This search aimed to find the biaxial strain in the (110) plane that brings the minimum direct gap of MgO (rock salt) to 4.45 eV, within 0.02 eV. All runs used PBEsol in GPAW. Calculations could be set up at -0.8, 0, +0.8 and +1.6 % and at no other settings.

A first run was made at 0 % and gave 4.62 eV.
Because the value was too high and one run gave no direction, we made a second run at -0.8 %. It came out at 4.69 eV.
From a linear estimate through the last two runs, the target lay at about +1.94 %. We ran the nearest available setting, +1.6 %, and got 4.30 eV.
Drawing a straight line through the last two results put the target near +0.68 %. The closest setting we could use was +0.8 %. It gave 4.46 eV.
It lay within the tolerance, and the search stopped there.